Matching the band gap of Ba2TaBiO6 (Pmm2) to a target value through the biaxial strain in the (001) plane

At which biaxial strain in the (001) plane does the band gap of Ba2TaBiO6 (Pmm2) come to 1.87 eV, within 0.01 eV? This is determined with PBE in VASP 6.6.1. Calculations are available for 0, +1.5, +3 and +4.5 % only.

The first calculation, at 0 %, results in 2.07 eV. Since the value at the extreme setting was already too high, the search is limited to the settings on one side. +3 % is tried next and gives 1.99 eV.

The change was in the right direction but too small. A run further on, at +4.5 %, gives 1.87 eV. The target is thus met within the tolerance after three runs.